Which of the crystals that contain barium has the wanted band gap

Which of 12 crystals that contain barium has a band gap of 3.8 eV, within 0.1 eV? The band gap is calculated for one candidate at a time, with PBE in VASP 6.6.1.

From earlier calculations, we already have the formation energy for each candidate:

| candidate | structure | formation energy (eV/atom) |
|---|---|---|
| BaSrAl7Ge | P4mm | -0.25 |
| BaCuIrAs2 | I-4m2 | -0.50 |
| Ba3HfPb2O9 | P4/mmm | -2.23 |
| Ba2MgS3 | P-6 | -1.53 |
| BaCdF4 | P4/mmm | -2.98 |
| BaLa3Sb3S | P-6m2 | -1.24 |
| BaSiF6 | P2/m | -2.67 |
| Ba2HfO4 | I4/mmm | -3.15 |
| BaCo2As2 | I4/mmm | -0.61 |
| Ba2Sr2TeSe3 | P4/mmm | -1.96 |
| BaFeAgAs2 | I-4m2 | -0.44 |
| Ba2Zn3PbO6 | C2 | -1.73 |

The choice is guided by earlier results. In crystals that contain barium, a higher formation energy mostly comes with a smaller band gap. The search begins with Ba2Sr2TeSe3. It gives 2.0 eV. Below target, so the search turns to a lower formation energy. BaCdF4 has -2.98 eV/atom and gives 3.8 eV. This is within the tolerance. It is the crystal we were looking for.